Which of the crystals that contain bromine has the elastic constant C12 we want

I looked for a crystal with an elastic constant C12 of 35 GPa, within 2 GPa, among 13 crystals that contain bromine, working through them one at a time with PET-MAD-S 1.6 in UPET. For each candidate, the volume per atom is known from earlier calculations. Here they are:

| candidate | structure | volume per atom (Å³) |
|---|---|---|
| Cs2LiAsBr6 | P4/mmm | 32.380 |
| LiBr | rock salt | 20.452 |
| LiCuBrF | R3m | 17.664 |
| NaSr2SiBr | P4mm | 42.902 |
| Cu4BrCl3 | P3m1 | 19.962 |
| La2Br3Cl3 | P-6 | 29.012 |
| CsSnI2Br | P4/mmm | 45.077 |
| La2BrNF2 | P-6m2 | 21.033 |
| Tl2BrCl | P4/mmm | 30.226 |
| NaSnBr2F | P4/mmm | 30.602 |
| NaSnHBr2 | P4/mmm | 27.211 |
| Cs2GeSnBr6 | P4/mmm | 36.856 |
| SrMgBr4 | R-3m | 29.829 |

Since earlier results for crystals that contain bromine show that a larger volume per atom mostly comes with a lower elastic constant C12, I let this guide the choice.

The first candidate was LiBr, with an elastic constant C12 of 17 GPa. Since the result was below the target, I moved to LiCuBrF, with a smaller volume per atom of 17.664 Å³, and got 36 GPa. That makes this crystal the one being looked for, and the search stops here.